Screening crystals that contain antimony for a given mean nearest-neighbour distance

Question: which of 10 crystals that contain antimony reaches a mean nearest-neighbour distance of 2.56 Å, within 0.02 Å? Candidates are taken one by one and calculated with PBEsol in Quantum ESPRESSO 7.5. Below, the candidates are listed with their known mean atomic masses.

| candidate | mean atomic mass (u) |
|---|---|
| FeSbS (P2_1/c) | 69.89 |
| Ag3Sb (Pmm2) | 111.34 |
| BaMg2SbAs (C2/m) | 76.52 |
| Al3In5Sb6P2 (Pm) | 90.47 |
| Al2GaSbP2 (Imm2) | 51.23 |
| InBSbAs (R3m) | 80.58 |
| Ga3Sb2N (I-4m2) | 77.78 |
| Ga2SbAs (P-4m2) | 84.03 |
| NiSb (rock salt) | 90.23 |
| NaAu2Sb (Heusler) | 134.67 |

In previous results for crystals that contain antimony, the mean nearest-neighbour distance is mostly larger when the mean atomic mass is higher. That trend guides which candidate to try.

The search begins with Al3In5Sb6P2, whose mean nearest-neighbour distance is 2.60 Å.

Too high, so a lower mean atomic mass is wanted next. Ga2SbAs, with 84.03 u, gives 2.52 Å.

The linear estimate from the last two results is a mean atomic mass of about 87.25 u. The closest remaining candidate is NiSb (90.23 u). It gives 2.59 Å.

Summary after three runs: the wanted crystal should have a mean atomic mass somewhere between 84.03 u and 90.23 u, going by the results and the rule behind the search. The untried candidates all lie outside this range, so the search ends here. The closest value obtained was 2.59 Å, for NiSb.